**Search over pressure for a chosen Poisson's ratio of CaMgC2O6 (R-3)**

Using PBEsol in VASP 6.6.1, I searched for the pressure at which CaMgC2O6 (R-3) has a Poisson's ratio of 0.306, to within 0.004. The available runs cover 0, 4, 8 and 12 GPa and nothing in between.

The first run, at 0 GPa, gives 0.295. My first run used a setting at one end of the available range, and the value came out too low. That left only the settings on one side. I ran 8 GPa next, and it gave 0.328. Drawing a straight line through the last two results puts the target at about 2.7 GPa. At 4 GPa, the nearest setting I can use, the result is 0.313. Neither 0 GPa nor 4 GPa gives a result within the tolerance, although these neighbouring settings bracket the target of 0.306. 4 GPa is the closer of the two, with 0.313. If the value changes linearly between them, the target lies at about 2.4 GPa.